### Progress on finding the strain along [100] under uniaxial stress that gives Au10SnBi (C2) the wanted uniaxial stress

Using PBE in VASP 6.6.1, we searched for the strain along [100] under uniaxial stress that brings the uniaxial stress of Au10SnBi (C2) to -0.7 GPa, with a tolerance of 0.1 GPa. The set of settings we were able to run comprises -1.6, -0.8, +0.8 and +1.6 % and nothing else.

Our starting point was +1.6 %, where the calculation gave 0.9 GPa.

Since more stretching needs more tensile stress, and the value found so far was too high, the search shifted to -0.8 %, where the result was -0.4 GPa.

Following a straight line through the previous two results, we expected to meet the target at about -1.35 %. The closest available setting, -1.6 %, gave -0.7 GPa.

This lies within the tolerance, so the search ended here after three runs.